There are 9 crystals of space group Pmm2 to choose from. We want one with a mean nearest-neighbour distance of 2.04 Å, give or take 0.03 Å. Each candidate is calculated in turn with optB88-vdW in CP2K.

For each candidate, the table shows its known mean atomic mass.

| candidate | mean atomic mass (u) |
|---|---|
| AlB7As8 | 43.9 |
| AlB7N8 | 13.4 |
| TaW2MoTe8 | 138.8 |
| AlB7Sb8 | 67.3 |
| AlB7P8 | 21.9 |
| RbLiTa2O6 | 55.0 |
| Hf2BrN2Cl | 83.4 |
| GeSnPbC | 102.6 |
| TaW2MoSe8 | 106.4 |

A rule of thumb guides the next pick. In earlier results for crystals of space group Pmm2, those with a higher mean atomic mass mostly have a larger mean nearest-neighbour distance.

For Hf2BrN2Cl, the first candidate, the mean nearest-neighbour distance is 2.30 Å.

That is too high. So the next crystal should have a lower mean atomic mass. We pick RbLiTa2O6, with 55.0 u. It gives 2.03 Å.

The result is within the tolerance of the target value. This crystal is the answer.